# Determination of the biaxial strain in the (0001) plane required for a target band gap in PtSnS4 (P-3m1)

The band gap of PtSnS4 (P-3m1) was calculated with GPAW at the PBE+D3(BJ) level for several values of the biaxial strain in the (0001) plane, until a value of 0.30 eV was reached within 0.01 eV. No runs are possible at settings other than 0, +0.75, +1.5 and +2.25 %.

A value of 0.56 eV resulted from the initial run at 0 %. The first run sat at the edge of the available settings and exceeded the target. The search therefore moved inward to +0.75 %, where the result was 0.47 eV. A linear estimate from the previous two runs suggests +2.17 %. Accordingly, +2.25 % was chosen as the nearest available setting, yielding 0.30 eV. This is within the tolerance, and the search was therefore ended.